The strain along [001] under uniaxial stress is sought at which the uniaxial stress of MoO3 (Cmcm) comes to -2.668 GPa, to within 0.600 GPa. Runs use rev-vdW-DF2 with VASP. Calculations are available only at -2.4, -1.2, +1.2 and +2.4 %.

The search begins at +2.4 % with a result of 6.477 GPa.

So far the value is too high. It is known that more stretching needs more tensile stress. Accordingly +1.2 % is tried next and yields 3.196 GPa.

By linear estimate from the last two runs, the target lies near -0.9 %. The run at -1.2 %, the closest setting available, gives -3.018 GPa.

This value is close enough to -2.668 GPa, so no further runs are needed. Total: three runs.